# Finding the biaxial strain in the (001) plane that gives GaN (zinc blende) a chosen maximum zone-centre phonon frequency without LO shift

At what biaxial strain in the (001) plane does the maximum zone-centre phonon frequency without LO shift of GaN (zinc blende) reach 510 cm⁻¹, to within 1 cm⁻¹? We answer this with PBE calculations in the unnamed code. Since calculations could be done at -0.75, 0, +0.75 and +1.5 % only, the question must be answered among these values.

The search opens with a run at 0 %, which gives 516 cm⁻¹.

The value is above the target. With only one point we cannot tell the direction, so we try +1.5 % as well, which gives 507 cm⁻¹.

The linear estimate from the last two runs is about +1.00 %. The nearest setting we can use is +0.75 %, giving 512 cm⁻¹.

The target of 510 cm⁻¹ lies between the results for +0.75 % and +1.5 %, which are neighbouring settings, but neither result is within the tolerance. The closer of the two is +0.75 %, at 512 cm⁻¹. A straight line between them would reach the target at about +1.05 %.